**Selecting the strain along [001] under uniaxial stress for a given band gap in PtS (P4_2/mmc)**

The question considered here is which strain along [001] under uniaxial stress brings the band gap of PtS (P4_2/mmc) to 1.233 eV, to within 0.006 eV. It is answered by calculations in GPAW with GLLB-SC. Prior to these calculations, the crystal structures were relaxed with PBEsol. Runs were possible at -0.5, 0, +0.5 and +1 % only, and the discussion below is confined to these settings.

The first calculation, at 0 %, gives 1.269 eV.
As the value exceeds the target and the direction of change is not yet known, a second run is carried out at +1 %. It gives 1.192 eV.
Linear estimation from the two latest runs suggests a setting of about +0.47 %. The nearest available choice, +0.5 %, is calculated next and yields 1.231 eV.
As this value is within the tolerance of the target, the search is concluded, having required three runs in total.

The runs described above are collected in the table below, in the order in which they were carried out.

```
strain (%)  band gap (eV)
0                   1.269
1                   1.192
0.5                 1.231
```